Which of 9 crystals of four elements had an effective electron mass of 0.18 mₑ, within 0.02 mₑ? To find out, we calculated the effective electron mass of one candidate at a time, using PW91 in GPAW 26.7.0. Before these calculations, the crystal structures had been relaxed with PBEsol. The following table shows the band gap for each candidate, taken from earlier calculations.

```
candidate,structure,band gap (eV)
ZnCdGeO4,Pmma,0.789
MgTeH2O5,C2/c,2.522
ScGaSi2O7,C2,4.219
Si2GePbO8,C2,2.050
ScInCu2O4,P312,1.306
TiSnPb2O6,Amm2,2.249
AlGaIn2S6,P-6m2,0.380
SnPbB2O6,R-3,3.310
ZnCdC2O6,R32,3.247
```

We used a trend seen in earlier results for crystals of four elements: those with a larger band gap mostly had a larger effective electron mass. This guided which candidate we picked.

The first candidate was ScGaSi2O7, and its effective electron mass came out as 0.68 mₑ. We were above the target. Following the rule of thumb, we tried Si2GePbO8, whose band gap of 2.050 eV is smaller. The result was 0.82 mₑ. Against the rule of thumb, Si2GePbO8 took us further from the target. This showed that the band gap alone did not decide the result, and the search went on. Since the value was too high, the next candidate needed a smaller band gap. We took AlGaIn2S6 (0.380 eV), which gave 0.10 mₑ. A straight line through the last two results put the target at a band gap of about 0.566 eV. Of the candidates left, ZnCdGeO4 came nearest (0.789 eV), and it gave 0.18 mₑ. Its result fell within the tolerance of the target, and we ended the search after four runs.